Locating a desired band gap among crystals of four elements

The aim was to identify which of 11 crystals of four elements had a band gap of 3.388 eV within 0.100 eV. Candidates were calculated one after the other with PBE0 in VASP 6.6.1. Prior to these calculations, the structures were relaxed with r2SCAN.

The previously known mean atomic mass of the candidates is tabulated below.

```
candidate          mean atomic mass (u)
Y4HfGe3O14 (R-3m)                 44.36
RbKNb2O6 (P4/mmm)                 40.64
GaCuW2O8 (P2)                     52.41
Hf2GeSnO8 (Immm)                  56.36
Zn4Sn4SbP7 (P1)                   67.18
Hf2TiSiO8 (Pm)                    46.74
Sc4AlIn3N8 (Pm)                   41.46
CdHgSeS (Pmm2)                   106.01
Hf2Sn2SeS7 (Cm)                   74.82
AlGaIn6Te8 (Amm2)                112.90
Pb4Te2SeS (P3m1)                 149.38
```

Candidates were chosen according to earlier findings for crystals of four elements, in which a higher mean atomic mass mostly accompanied a smaller band gap. First, 2.984 eV was obtained for Sc4AlIn3N8. This result was too low, so a crystal with a lower mean atomic mass was taken next: RbKNb2O6, with 40.64 u, gave 3.439 eV. The result met the target of 3.388 eV within the tolerance, and this crystal was taken as the one sought.